For Pd (fcc), we look for the uniaxial strain along z at which the volume per atom equals 14.94 Å³ to within 0.02 Å³. Each run uses r2SCAN in the unnamed plane-wave code. Calculations can be done at 0, +0.5, +1, +1.5, +2, +2.5 and +3 % only, which sets the resolution of the answer.

A first run at +1.5 % yields 15.17 Å³. The value so far is too high. Since stretching a crystal usually gives it more volume, the next run moves to 0 %. It gives 14.95 Å³. With this, the target is met and the search is complete.